We look for the strain along [001] under uniaxial stress at which the maximum zone-centre phonon frequency without LO shift of ZrO2 (I4_1/amd) reaches 602.41 cm⁻¹ within 0.50 cm⁻¹, and answer this with PBEsol calculations in Quantum ESPRESSO 7.5. The available settings are -2.25, -1.5, -0.75 and 0 %, and no others.

At 0 %, the first run yields 613.47 cm⁻¹. A first result above the target at the outermost setting leaves only one direction open. The search therefore turns to −0.75 % and finds 609.92 cm⁻¹.

A straight line through the two latest results crosses the target near −2.34 %. We therefore calculate at −2.25 %, the nearest setting, and get 602.67 cm⁻¹. This is close enough to the target of 602.41 cm⁻¹, which ends the search after three runs.

All runs discussed above appear below, listed in the order in which they ran.

\begin{tabular}{lr}
\hline
strain (\%) & max. phonon at Γ, no LO shift (cm⁻¹) \\
\hline
0 & 613.47 \\
-0.75 & 609.92 \\
-2.25 & 602.67 \\
\hline
\end{tabular}